Which of these 8 crystals of space group Imm2 reaches a formation energy of 0.5461 eV/atom (within 0.0500 eV/atom)? We check one candidate after another with rVV10 calculations in VASP. The table below lists the volume per atom for each candidate, as found in earlier calculations.

| candidate | volume per atom (Å³) |
|---|---|
| GaB2Sb3 | 22.2 |
| TaNbP2 | 16.3 |
| GaB2As3 | 17.1 |
| NbMo3S8 | 18.8 |
| TaNbBi2 | 24.0 |
| AlGa2B2N5 | 9.1 |
| TaNbN2 | 11.2 |
| GaB2P3 | 14.5 |

Among crystals of space group Imm2, a larger volume per atom has mostly gone together with a higher formation energy in earlier results, which helps guide the choice here.

1. First up is GaB2Sb3, with a formation energy of 0.3272 eV/atom.
2. Since that falls short, we go for a larger volume per atom. TaNbBi2, with a volume per atom of 24.0 Å³, gives 0.5238 eV/atom.

This crystal meets the target of 0.5461 eV/atom within the tolerance, and the search ends.